This section describes a search for the pressure that brings the lattice parameter a of YAlO3 (P3m1) to 3.3372 Å, with a tolerance of 0.0009 Å. All runs use vdW-DF-cx in SIESTA 5.4.2. No setting other than 0, 2, 4 and 6 GPa can be used in a run.

Starting at 0 GPa, the first result is 3.3490 Å. Because pressure usually shortens the lattice parameters and the current value is too high, 2 GPa is chosen for the next run. It yields 3.3433 Å.

The last two runs are joined by a straight line, which meets the target at roughly 4.1 GPa. A run at 4 GPa, the nearest available setting, yields 3.3372 Å. This is within the tolerance around the target of 3.3372 Å, and the search is ended after three runs.